To find which of 12 single layers reaches an ionisation energy of 5.692 eV within 0.060 eV, the candidates are calculated one by one with rev-vdW-DF2 in VASP.

Earlier calculations give the band gap of each candidate, as listed below.

```
candidate  band gap (eV)
CrPS4               0.67
ZrHf2Se6            0.47
Sb4Te5Se            0.59
SnSe2               0.69
ZrSnF6              4.88
Ge3Sb2O9            3.97
CdSnCl4             2.99
P                   2.01
WBr2O2              0.66
PtSnS4              1.17
WMoS4               1.77
PbCl2               3.06
```

Earlier results for single layers show that those with a larger band gap mostly have a higher ionisation energy. This guides the choice among the candidates.

1. Starting with CrPS4, the calculation gives 5.856 eV.
2. The result is too high, so the next candidate should have a smaller band gap: ZrHf2Se6, at 0.47 eV, which gives 5.696 eV.

This crystal is therefore the one that was sought.